At which pressure does the density of HfWMoN3 (Imm2) come to 12.56 g/cm³, within 0.02 g/cm³? Calculations with PET-OMat-S, run in UPET 0.3.1, are used to settle this. Runs are possible only at the following settings: 0, 2.5, 5 and 7.5 GPa.

A first calculation at 0 GPa yields 12.20 g/cm³.

The value obtained so far is too low. Because pressure raises the density, the search moves to 5 GPa, which gives 12.44 g/cm³.

The linear estimate from the last two runs is about 7.5 GPa. Taking the nearest available setting, 7.5 GPa, the calculation gives 12.56 g/cm³.

The value is close enough to the target, and the workflow ends the search at this point.